# Mean nearest-neighbour distance of Cs4Au6S5 (P31m) versus biaxial strain in the (0001) plane: search for a target value

The aim is to find the biaxial strain in the (0001) plane at which the mean nearest-neighbour distance of Cs4Au6S5 (P31m) reaches 2.637 Å, within 0.001 Å. Calculations with PET-MAD-S 1.6+D3(BJ) in UPET are used. Results can be obtained for 0, +1.5, +3 and +4.5 %, but not for intermediate or other settings.

The first run, at 0 %, gives 2.631 Å. The current value is too low, and stretching a crystal usually moves its atoms apart. The search therefore moves to +1.5 %, which yields 2.637 Å. This satisfies the target within tolerance, and the search ends.